### A target band gap among crystals that contain nitrogen

The question here is which of 10 crystals that contain nitrogen has a band gap of 0.375 eV, within 0.090 eV. The band gap is calculated for one candidate at a time with LDA in SIESTA. Relaxed structures were taken from a prior step with PBEsol.

For all candidates, the known mean atomic mass is given in the following table.

| candidate | structure | mean atomic mass (u) |
|---|---|---|
| HfTi5N6 | P2/m | 41.8 |
| AlInC3N6 | R3c | 23.8 |
| Al4GaN5 | R-3m | 24.8 |
| GaN | rock salt | 41.9 |
| TaNb3CN3 | P3m1 | 64.2 |
| Zr4CN2 | I4/mmm | 57.8 |
| ScGaN2 | R3m | 35.7 |
| KLi3H8N4 | I-4 | 7.8 |
| HfTiN | Cmmm | 80.1 |
| Y2Sc4AlGaN8 | Cmmm | 35.4 |

The choice of the next candidate draws on earlier results for crystals that contain nitrogen: there, a higher mean atomic mass mostly accompanies a smaller band gap. With HfTi5N6 as the first candidate, the result is 0.000 eV. Too low a result points to a lower mean atomic mass, and Y2Sc4AlGaN8, at 35.4 u, is calculated next, yielding 0.311 eV. With this result inside the tolerance, the search among crystals ends after two runs.